The aim is the share of Sc replaced by Zr that brings the bulk modulus of Sc6GaTe2 (P-62m) to 105.23 GPa within 1.00 GPa. The calculations use PET-OMat-S in UPET. Calculations are available only at 16.7, 66.7, 83.3 and 100 %.

A first run at 100 % returns 107.82 GPa. Because the first run, at the end of the range, produced a value above the target, the search continued on the only side left. The run at 66.7 % gave 95.81 GPa.

With the target bracketed by 66.7 % and 100 %, the next calculation is at 83.3 %, yielding 101.05 GPa. Neither 83.3 % nor 100 % reaches 105.23 GPa within the tolerance, although the two neighbouring settings bracket it. A linear fit through both results gives about 94 %. The best available setting is 100 %, with 107.82 GPa.

In order of execution, the runs are as follows.

\begin{tabular}{lr}
\hline
share replaced (\%) & bulk modulus (GPa) \\
\hline
100 & 107.82 \\
66.7 & 95.81 \\
83.3 & 101.05 \\
\hline
\end{tabular}